For BiSb3Te5Se (Cm), we search for the share of Sb replaced by As at which the volume per atom equals 30.572 Å³ within 0.200 Å³. All runs use PET-MAD-S 1.6+D3(BJ) in UPET 0.3.1. The set of possible settings consists of 0, 33.3, 66.7 and 100 % and nothing in between.

The search begins at 100 %, which gives 29.475 Å³. The first run uses the extreme setting and gives a value that is too low. Only settings on one side remain, so the search moves to 33.3 %, which gives 31.329 Å³.

A linear estimate puts the target at about 61 %. The closest available setting is 66.7 %, which yields 30.557 Å³. We accept this result, since it falls within the tolerance around the target 30.572 Å³. The search ends after three runs.